## SiO2 (rutile): reaching a target shear modulus by varying the biaxial strain in the (001) plane

Using Quantum ESPRESSO with PBEsol, we search for the biaxial strain in the (001) plane at which the shear modulus of SiO2 (rutile) equals 196.1 GPa to within 1.0 GPa. The settings open to us are limited to 0, +0.8, +1.6 and +2.4 %, so only these can be considered.

We begin at 0 %, which gives 209.9 GPa. Too high at the first, end-of-range setting. That leaves settings on one side only. The next, +1.6 %, gives 196.4 GPa. This is within the tolerance, so the search ends here.